The target is a density of 10.4 g/cm³, within 0.3 g/cm³, among 10 crystals of space group C2/m that contain palladium. Each candidate is calculated in turn with PBEsol, using SIESTA 5.4.2.

For every candidate the mean atomic mass is already available:

```
candidate    mean atomic mass (u)
Li4NiPdAs4                     49
Cu3Au4PdSn4                   130
Na4NiPdAs4                     56
Co3PdPt2O6                     64
Co3Pd2                         78
K4NiPdAs4                      62
AuPd3Sn4                      124
CoPd5                          99
Ni2PdPt                       105
Co3Pd2PtO6                     57
```

The choice is guided by earlier results for crystals of space group C2/m that contain palladium: those with a higher mean atomic mass mostly have a higher density. For Co3Pd2PtO6, the first candidate, the calculation gives 9.3 g/cm³. The value is below the target. A candidate with a higher mean atomic mass, Co3PdPt2O6 at 64 u, gives 10.5 g/cm³. The search ends here, since this crystal meets the target of 10.4 g/cm³.